I searched for the biaxial strain in the (001) plane at which the density of Cd5Se4S (R3m) is 5.35 g/cm³, give or take 0.01 g/cm³, using Stillinger-Weber in LAMMPS. Only 0, +1, +2 and +3 % are available as settings for these runs.

The run at 0 % came first, with 5.58 g/cm³. With the current value too high, and given that stretching a crystal usually lowers its density, the sensible next step was +2 %. It produced 5.42 g/cm³. From a linear estimate through the last two runs, the target should be at about +2.9 %. At +3 %, the nearest available setting, the result was 5.35 g/cm³. With that, the target of 5.35 g/cm³ is met within the tolerance, and the search is done.